For MgCdTe2 (R3m), which thickness of a film with (11-20) faces gives an electron affinity of 3.25 eV, within 0.03 eV? I find out by running PBEsol calculations in CP2K 2026.2. Before these calculations, I relaxed the crystal structures with a different method, r2SCAN. I can only run the calculations at 4.6, 6.9, 9.2 and 11.4 Å, so the answer must be picked from these settings.

At 11.4 Å, the first result is 3.75 eV. Because the first setting was already the last one available in its direction, a value that is too high leaves me with one side to search. I pick 9.2 Å and obtain 3.67 eV. I moved in the right direction but fell short, so the next run is at 6.9 Å, further on. It gives 3.56 eV. The direction is right but the step was not large enough. I continue to 4.6 Å and obtain 3.23 eV. This meets the target of 3.25 eV within the tolerance, and the search stops.